**Search for a target bulk modulus among crystals of space group P-3m1**

The aim is to find which of 14 crystals of space group P-3m1 has a bulk modulus of 43.4 GPa, within 10.0 GPa. The bulk modulus is calculated for one candidate at a time with r2SCAN in the unnamed plane-wave code.

Earlier calculations provide the mean nearest-neighbour distance for all candidates, as listed below.

```json
[
  {"candidate": "TaVC2", "mean nearest-neighbour distance (Å)": 2.1744},
  {"candidate": "TiNbN2", "mean nearest-neighbour distance (Å)": 2.1538},
  {"candidate": "ScAlIn2O4", "mean nearest-neighbour distance (Å)": 2.0815},
  {"candidate": "Sc5InN6", "mean nearest-neighbour distance (Å)": 2.2547},
  {"candidate": "AgPdSn2", "mean nearest-neighbour distance (Å)": 2.7548},
  {"candidate": "Ge3SeS2", "mean nearest-neighbour distance (Å)": 2.7230},
  {"candidate": "AlIn2Sb3", "mean nearest-neighbour distance (Å)": 2.9449},
  {"candidate": "Mg2NbO3", "mean nearest-neighbour distance (Å)": 2.0959},
  {"candidate": "Mg3Bi2", "mean nearest-neighbour distance (Å)": 2.9569},
  {"candidate": "CuAgSn2", "mean nearest-neighbour distance (Å)": 2.6900},
  {"candidate": "LuGa2InO6", "mean nearest-neighbour distance (Å)": 1.9887},
  {"candidate": "ZrHf2CN2", "mean nearest-neighbour distance (Å)": 2.2889},
  {"candidate": "CuPdSn2", "mean nearest-neighbour distance (Å)": 2.6775},
  {"candidate": "PdPtSn2", "mean nearest-neighbour distance (Å)": 2.7410}
]
```

Among crystals of space group P-3m1, a larger mean nearest-neighbour distance has mostly gone together with a lower bulk modulus in earlier results, and the choice was made accordingly.

1. AlIn2Sb3 is calculated first. Its bulk modulus is 57.8 GPa.
2. The value exceeds the target. Next is Mg3Bi2, whose mean nearest-neighbour distance is larger, at 2.9569 Å. The result is 40.9 GPa.

The search ends here, as this crystal fits the target. In total, two runs were made.